Crystals that contain gallium with a chosen minimum direct gap

Among 13 crystals that contain gallium, one is wanted with a minimum direct gap of 2.82 eV, give or take 0.10 eV. The minimum direct gap comes from PBEsol+D3(BJ) calculations in SIESTA, run for one candidate at a time. The crystal structures were relaxed with PBEsol before these calculations. Each candidate's mean atomic mass is already available, as listed here.

<table>
<tr><th>candidate</th><th>mean atomic mass (u)</th></tr>
<tr><td>Ga3InO6 (R3)</td><td>42.0</td></tr>
<tr><td>AlGaO3 (C2/m)</td><td>28.9</td></tr>
<tr><td>AlGaO3 (Cm)</td><td>28.9</td></tr>
<tr><td>GaBSbP (P3m1)</td><td>58.3</td></tr>
<tr><td>ZnGa2O4 (spinel)</td><td>38.4</td></tr>
<tr><td>GaCuTe2 (I-42d)</td><td>97.1</td></tr>
<tr><td>AlGaIn2O6 (R3)</td><td>42.2</td></tr>
<tr><td>Al2GaSbP2 (I-4m2)</td><td>51.2</td></tr>
<tr><td>InGaZnO4 (R3m)</td><td>44.8</td></tr>
<tr><td>AlGa5N6 (P3m1)</td><td>38.3</td></tr>
<tr><td>GaB2Sb3 (Cc)</td><td>76.1</td></tr>
<tr><td>Ga6As5P (P3m1)</td><td>68.7</td></tr>
<tr><td>GaInP2 (Pmn2_1)</td><td>61.6</td></tr>
</table>

For crystals that contain gallium, earlier results point to a simple pattern: the mean atomic mass and the minimum direct gap tend to move in opposite directions. A higher mean atomic mass mostly means a smaller minimum direct gap, and the choice follows from that. The search starts with AlGaO3 (Cm), which gives 3.19 eV. Since the result is above the target, a crystal with a higher mean atomic mass comes next. ZnGa2O4, at 38.4 u, gives 2.78 eV. That is close enough to 2.82 eV, which makes this the crystal the search was after.